Adjusting biaxial strain in the (0001) plane to bring Mo4Se7S (P3m1) to a target mean nearest-neighbour distance

I search for the biaxial strain in the (0001) plane that gives Mo4Se7S (P3m1) a mean nearest-neighbour distance of 2.5050 Å (tolerance 0.0005 Å), calculating with PET-OMat-S+D3(BJ) in UPET. Runs are possible at -1.5, -1, -0.5 and 0 % only, so I have to work with those points.

Run 1, at -0.5 %, gives 2.5018 Å.

The value so far is too low. Since stretching a crystal usually moves its atoms apart, I moved to 0 %, which gives 2.5049 Å.

The result matches the target of 2.5050 Å closely enough, so I end the search.